The question addressed was which of 12 crystals that contain carbon would have a shear modulus of 129.4 GPa with a tolerance of 6.0 GPa. Calculations with PBEsol in the unnamed plane-wave code were performed on one candidate at a time. Earlier calculations had already provided the formation energy for each candidate, as shown below.

| candidate | formation energy (eV/atom) |
|---|---|
| HfTi2CN2 (I4/mmm) | -1.55 |
| Hf2TiNbC4 (C2/m) | -0.90 |
| TiNbMoC2 (R3m) | -0.59 |
| HfTa2NbC4 (C2/m) | -0.77 |
| WGeC2 (P3m1) | 0.59 |
| Nb2Cr2CN (P4mm) | -0.64 |
| TaMoC2 (P-6) | -0.02 |
| ZnCd2C3N6 (C2/m) | 0.04 |
| Si6GeSn3C2 (P3) | 0.19 |
| Zr3CN2 (Immm) | -1.64 |
| Zr4C3O (Cmmm) | -1.46 |
| SnC (P6_3mc) | 0.75 |

Earlier work on crystals that contain carbon had shown a general tendency for a higher formation energy to accompany a lower shear modulus, and the search followed this tendency.

For Zr4C3O, the first candidate, the calculated shear modulus was 163.5 GPa.

Being too high, the result led to the choice of Hf2TiNbC4, a crystal with a higher formation energy of -0.90 eV/atom, which yielded 203.2 GPa.

The outcome for Hf2TiNbC4 did not follow the rule of thumb, showing that the formation energy was only a partial guide, and the search continued. To lower the result, a candidate with a higher formation energy was selected, namely ZnCd2C3N6 (0.04 eV/atom). It gave 27.2 GPa.

A straight line through the last two results put the target at a formation energy of about -0.51 eV/atom. Of the candidates left, TiNbMoC2 came nearest, at -0.59 eV/atom, and it gave 138.4 GPa.

As the value exceeded the target, the next candidate was TaMoC2, whose formation energy was higher at -0.02 eV/atom. The result was 131.1 GPa.

This result identified the crystal that had been sought, after five runs.